The task is to find, among 13 crystals of space group P-4m2 that contain nitrogen, one with a density of 4.46 g/cm³, to within 0.10 g/cm³. Each candidate is calculated separately with MACE-MPA-0 in MACE. The mean atomic mass of each candidate is already known and is listed in the table below.

| candidate | mean atomic mass (u) |
|---|---|
| GaAl3N4 | 25.8 |
| TiAlN2 | 25.7 |
| In3BP2N2 | 55.7 |
| RbCaScN2 | 39.7 |
| GaIn3N4 | 58.8 |
| CsYCdN2 | 72.4 |
| RbVCuN2 | 45.6 |
| Zn2NCl | 45.1 |
| RbTiCuN2 | 45.0 |
| V3Mn3Ga2N2 | 48.5 |
| CsZrCuN2 | 63.1 |
| RbMnCuN2 | 46.4 |
| Ga2AsN | 57.1 |

For crystals of space group P-4m2 that contain nitrogen, previous results suggest a simple guide: where the mean atomic mass is higher, the density is mostly higher as well. The candidates are picked with this in mind.

The first candidate is CsZrCuN2, with a density of 5.15 g/cm³.

That is too high, so the next candidate has a lower mean atomic mass: Ga2AsN, with 57.1 u. It gives 5.56 g/cm³.

This is a step in the wrong direction. For Ga2AsN the mean atomic mass did not predict the result well, which shows that other factors matter too. The search goes on. Since the result lies above the target, we turn to a crystal with a lower mean atomic mass. This is RbTiCuN2, at 45.0 u, and it gives 4.36 g/cm³.

This crystal is the one that was looked for, so the search ends here.